At which biaxial strain in the (001) plane does the density of BaAl4 (I4/mmm) reach 3.514 g/cm³, within 0.007 g/cm³? Calculations with PET-OMAD-S in UPET answer this question. Runs are restricted to -1.5, -0.75, 0, +0.75 and +1.5 %, and no intermediate settings can be computed.

A first run at 0 % results in 3.551 g/cm³.

Because stretching a crystal usually lowers its density, a value that is too high calls for a move toward +0.75 %. The run there gives 3.512 g/cm³. That is close enough to 3.514 g/cm³, so the search stops after two runs.